Calculations with Tersoff in LAMMPS were used to find the biaxial strain in the (11-20) plane at which GaN (wurtzite) attains a volume per atom of 11.541 Å³, within 0.020 Å³. Results can be obtained at 0, +1.2, +2.4 and +3.6 %, and at no other settings.

A first run was made at 0 % and gave 11.379 Å³. The result up to this point was too low. This, together with the fact that stretching a crystal usually gives it more volume, led to +1.2 % being calculated next, and 11.542 Å³ was obtained. With this, the target was reached to within the tolerance after two runs in total. By interpolation between the runs, a value of exactly 11.541 Å³ would be reached at about +1.19 %.